Using r2SCAN in VASP, we calculate the formation energy of one candidate at a time, looking among 16 crystals of space group Imma for one that gives -1.5214 eV/atom within 0.1000 eV/atom. Here is the mean atomic mass of each candidate, known before the search begins.

```
candidate  mean atomic mass (u)
LiMoBiO6                  45.32
AlInCdO4                  45.46
LaYZr2O7                  47.48
MoSnSe4                   88.42
Cd3SnTe4                 120.79
Nb2CN                     52.96
ZrHfIn2N4                 69.42
MgAlGaO4                  26.43
Ca3SiO                    32.86
ZrSnS4                    56.36
YScO3                     36.37
Pb4Se3S                  137.22
TiSnS4                    49.14
LiWSbO6                   45.39
SnSO                      55.59
HfSnS4                    70.91
```

Earlier results tell us something helpful about crystals of space group Imma: those with a higher mean atomic mass mostly have a higher formation energy. We let this guide the search.

We start with SnSO. The calculation gives -1.0420 eV/atom. To bring the value down toward the target, we try LiMoBiO6, with a lower mean atomic mass of 45.32 u. The result is -1.5546 eV/atom. This lies within the tolerance, so the search ends with this crystal.